The question is at which pressure the band gap of CaMg2Sb2 (P-3m1) comes to 0.407 eV to within 0.010 eV. It is answered by calculations with LDA in GPAW. The protocol allows calculations at 0, 2, 4, 6 and 8 GPa and at no intermediate or further settings.

The first run is made at 2 GPa and gives 0.580 eV. The result lies above the target. A single run cannot indicate the direction of change, so a second is made at 0 GPa, returning 0.654 eV. Drawing a straight line through the two latest results puts the target near 6.7 GPa, so the next run is at 6 GPa. It gives 0.443 eV. Right direction, insufficient step. Next run at 8 GPa: 0.382 eV. The search ends without a match. Settings 6 GPa and 8 GPa are adjacent, and their results bracket the target of 0.407 eV, yet both fall outside the tolerance. The closest is 8 GPa, giving 0.382 eV. Linear interpolation between them places the target at about 7.2 GPa.